Adjusting pressure to reach a chosen lattice parameter a in TaNbO4 (Cmmm)

For TaNbO4 (Cmmm), I searched for the pressure that brings the lattice parameter a to 6.92 Å ± 0.01 Å. All runs used PBE in CP2K. Calculations can be carried out at 0, 3, 6 and 9 GPa and at no other setting.

The first run, at 0 GPa, gave 6.99 Å. So far the result is too high. It is known that pressure usually shortens the lattice parameters. On that basis I continued with 3 GPa, which gave 6.96 Å.

The linear estimate from the two latest runs is 7.0 GPa. Taking the nearest setting, 6 GPa, I obtained 6.94 Å. From a straight line through the last two runs I expected the target near 9.0 GPa. The run at 9 GPa, the nearest setting, gave 6.92 Å. The result lies within the tolerance of the target, so no further runs are needed.

All of the runs above are summarized in the following table, in chronological order.

| pressure (GPa) | a (Å) |
|---|---|
| 0 | 6.99 |
| 3 | 6.96 |
| 6 | 6.94 |
| 9 | 6.92 |